For LiCl (rock salt), the mean nearest-neighbour distance depends on pressure. The aim is a value of 2.49 Å, within 0.01 Å. The calculations are done with PET-MAD-S 1.6+D3(BJ) in UPET. The settings at which a calculation may be performed are restricted to 0, 2, 4 and 6 GPa.

At 0 GPa, the first run yields 2.53 Å.
So far the result was too high. It is known that pressure usually brings the atoms closer together. That pointed to 4 GPa as the next setting. The run gave 2.46 Å.
A linear estimate from the last two runs points to about 2.3 GPa. The run at 2 GPa is the nearest possible. Its value is 2.49 Å.
This meets the target. The setting is 2 GPa, and the value is 2.49 Å.